One at a time, 11 films that contain oxygen are calculated with PBE in GPAW until one has an electron affinity of 1.488 eV, within 0.090 eV. Relaxation of the structures was done first, with r2SCAN. The band gap of every candidate is already known from earlier calculations. The values are these.

| candidate | crystal structure | film | band gap (eV) |
|---|---|---|---|
| HfSnO4(100) | C2/m | 5.3 Å | 1.61 |
| NaCNO(11-20) | R3m | 3.5 Å | 5.01 |
| NaNO2(110) | Imm2 | 12.1 Å | 2.46 |
| SnO2(100) | Pbcn | 9.5 Å | 1.14 |
| Ta2O5(010) | Cmmm | 19.7 Å | 0.80 |
| SiGeO4(100) | P2_1 | 13.0 Å | 1.38 |
| SnSiO4(010) | Cmmm | 16.1 Å | 1.51 |
| YVO4(001) | I4_1/a | 11.1 Å | 2.62 |
| Zn2SnO4(010) | Pbam | 9.7 Å | 1.47 |
| AlAgO2(010) | Pna2_1 | 10.3 Å | 0.82 |
| Ag4WO4(110) | I4/mmm | 9.9 Å | 0.98 |

Earlier results for films that contain oxygen show that those with a larger band gap mostly have a smaller electron affinity. This guides the choice here, though the rule is drawn from films that contain oxygen only. First candidate: SiGeO4(100). It gives 5.146 eV. Since the value is too high, NaCNO(11-20) is chosen for its larger band gap of 5.01 eV. Its result is 1.532 eV. This is the crystal in question, and the search ends.